The aim was a maximum zone-centre phonon frequency without LO shift of 964.4 cm⁻¹ for HfMoO5 (C2/m), to within 0.9 cm⁻¹, by adjusting the strain along [100] under uniaxial stress. The calculations used PBEsol in the unnamed code. Calculations can only be run at the following settings: -2.4, -1.6, -0.8 and 0 %.

At 0 %, the calculation gives 949.9 cm⁻¹. An extreme setting was used first, and the value it produced is too low. The remaining options are all on one side, so the next run is at -0.8 %, with the result 952.7 cm⁻¹. Going further in the same direction, at -1.6 %, the result was 964.2 cm⁻¹. This agrees with 964.4 cm⁻¹ within the tolerance, so no further runs are needed.

The full set of runs, in the order in which they were carried out, is given below.

| strain (%) | max. phonon at Γ, no LO shift (cm⁻¹) |
|---|---|
| 0 | 949.9 |
| -0.8 | 952.7 |
| -1.6 | 964.2 |